The volume per atom of HfSi2GeO8 (I-4m2) depends on the biaxial strain in the (001) plane, and the task is to find the setting at which it equals 10.08 Å³ within 0.02 Å³. All calculations use PBEsol in GPAW. For this question, the available settings are -3, -2, -1 and 0 %. Runs at any setting in between cannot be made.

The search begins at -3 %, where the result is 9.85 Å³. Stretching a crystal usually gives it more volume, as is known from physics. With the current value too low, this fixes the side on which the next setting lies, and -1 % was therefore run. Its result was 10.08 Å³. This result lies close enough to the target, so no further runs are needed.